# Search over the thickness of a film with (11-20) faces for a target mean nearest-neighbour distance of SiC (P3m1)

The thickness of a film with (11-20) faces at which the mean nearest-neighbour distance of SiC (P3m1) reaches 1.723 Å, within 0.001 Å, is sought by calculations with Tersoff in LAMMPS 22 Jul 2025. Calculations are available for 4.6, 6.2, 7.7 and 9.3 Å only.

Starting at 9.3 Å, a value of 1.727 Å is obtained.

A value that is too high was obtained in the first run, which used the extreme setting. Only one side is therefore left, and 6.2 Å is run next, giving 1.715 Å.

Since the target is bracketed by the runs at 6.2 Å and 9.3 Å, the next run is made at 7.7 Å, between the two. It yields 1.723 Å.

This is within the tolerance, and the search is ended.